On the biaxial strain in the (001) plane required for a target volume per atom in TiO2 (Fd-3m)

At which biaxial strain in the (001) plane the volume per atom of TiO2 (Fd-3m) reaches 24.55 Å³, within 0.02 Å³, is determined below by a series of PBE calculations in VASP. The available runs are restricted to the settings -1.5, 0, +1.5 and +3 %.

The first run, at 0 %, gives 24.73 Å³. As the current value is too high and stretching a crystal usually gives it more volume, the search moves to −1.5 %. The result there is 24.55 Å³. With this result the target of 24.55 Å³ is met within the tolerance, and the search ends.